## Searching crystals that contain cobalt for a given net spin moment per atom

The goal: among 13 crystals that contain cobalt, find a net spin moment per atom of 0.384 μB. Within 0.040 μB is fine. The net spin moment per atom comes from PBE+rVV10L, run in VASP 6.6.1, candidate by candidate. Before these runs, the structures had already been relaxed, using PBEsol.

The table below shows the density of states near the Fermi level for each candidate. We have these from earlier calculations.

| candidate | DOS within 0.2 eV of the Fermi level (states/eV per atom) |
|---|---|
| Ta2CoRu (P4/mmm) | 1.0 |
| Co2Ni2PdPt (P3m1) | 1.2 |
| FeCo (Cmmm) | 0.9 |
| BaCoO3 (P6_3/mmc) | 0.5 |
| FeCo3Ni3Ge (P4mm) | 0.9 |
| K3CoF6 (Fm-3m) | 0.8 |
| In2Co3Pd3Bi2 (Pmm2) | 0.7 |
| CoRh (R-3m) | 1.5 |
| In2Co3Pd3Sb2 (Pmm2) | 0.7 |
| Co2Rh (P-3m1) | 1.0 |
| CoPd (WC type) | 1.0 |
| MnCo6Pt (P4/mmm) | 1.6 |
| In2Co3Pd3Sn2 (Pmm2) | 0.9 |

Here is a useful trend. Among crystals that contain cobalt, when the density of states near the Fermi level is higher, the net spin moment per atom is mostly larger too. Earlier results show this. We follow it.

1. Let's begin with MnCo6Pt. We get 1.268 μB.
2. That's above the target. We go for a lower density of states near the Fermi level: Co2Ni2PdPt, with 1.2 states/eV per atom. Result: 0.911 μB.
3. Above target. Next is FeCo, whose density of states near the Fermi level is lower, at 0.9 states/eV per atom. We get 2.155 μB.
4. With FeCo we drifted away from the target. So there's more to it than the density of states near the Fermi level. Let's continue. To bring the value down, BaCoO3 is taken next, since its density of states near the Fermi level is lower (0.5 states/eV per atom). The result is 0.200 μB.
5. That's below the target. We go for a higher density of states near the Fermi level: In2Co3Pd3Sb2, with 0.7 states/eV per atom. Result: 0.245 μB.
6. Too low. So next we want a higher density of states near the Fermi level. That's K3CoF6, at 0.8 states/eV per atom. It gives 0.400 μB.

That matches 0.384 μB. This is the one. It took six runs.